Which of 13 crystals that contain gallium has a minimum direct gap of 1.30 eV, within 0.10 eV? We calculate the minimum direct gap with PBE in FLEUR, one candidate at a time. The structures come from an earlier relaxation with PBEsol. We already know the mean atomic mass of every candidate, as the table shows.

\begin{tabular}{lr}
\hline
candidate & mean atomic mass (u) \\
\hline
AlGa2As3 (Imm2) & 65 \\
Sc2GaN3 (P-6m2) & 34 \\
Ga3AsP2 (P3m1) & 58 \\
GaAl3N4 (P-43m) & 26 \\
Al2GaN3 (P3m1) & 28 \\
AlGaIn2N4 (Pm) & 48 \\
Ga5Sb4P (I-4) & 87 \\
Ga3As2P (P3m1) & 65 \\
AlGa2P3 (P6\_3mc) & 43 \\
Al2GaInN4 (P4/mmm) & 37 \\
AlGa5N6 (P31m) & 38 \\
AlGaSbP (R3m) & 62 \\
GaIn2P3 (Imm2) & 65 \\
\hline
\end{tabular}

Earlier results for crystals that contain gallium show that those with a higher mean atomic mass mostly have a smaller minimum direct gap. We use this to guide the choice.

Our first choice, AlGa2As3, yields 0.96 eV.

Too low. A lower mean atomic mass should help, so we try Ga3AsP2 (58 u) and get 1.25 eV.

This is the crystal we are looking for, so the search stops here.